Search for a target bulk modulus among crystals of space group P-42m

The question is which of 11 crystals of space group P-42m has a bulk modulus of 48 GPa, within 4 GPa. The bulk modulus is calculated for one candidate at a time with PBE in VASP.

The table below lists the volume per atom of each candidate, as obtained in earlier calculations.

\begin{tabular}{lr}
\hline
candidate & volume per atom (Å³) \\
\hline
Si6SnPb & 24.35 \\
In4SbAs2P & 30.45 \\
Zn2CdHgS4 & 23.15 \\
MgZn2CdSe4 & 25.89 \\
Al4SbAsP2 & 23.65 \\
B4SbAs2P & 14.41 \\
Li2HgI4 & 38.43 \\
ScAl2InN4 & 12.81 \\
CaZn6CdS8 & 22.11 \\
B4Sb2AsP & 15.46 \\
YAl2InN4 & 13.63 \\
\hline
\end{tabular}

In earlier results for crystals of space group P-42m, the volumes per atom and bulk moduli mostly move in opposite directions: a larger volume per atom goes with a lower bulk modulus. The search draws on this.

1. The first crystal taken up is B4SbAs2P, and its bulk modulus is found to be 127 GPa.
2. Since the value exceeds the target, the next candidate should have a larger volume per atom. The calculation for MgZn2CdSe4, whose volume per atom is 25.89 Å³, gives 51 GPa.

This satisfies the tolerance, so the crystal is the one sought. The search required two runs in total.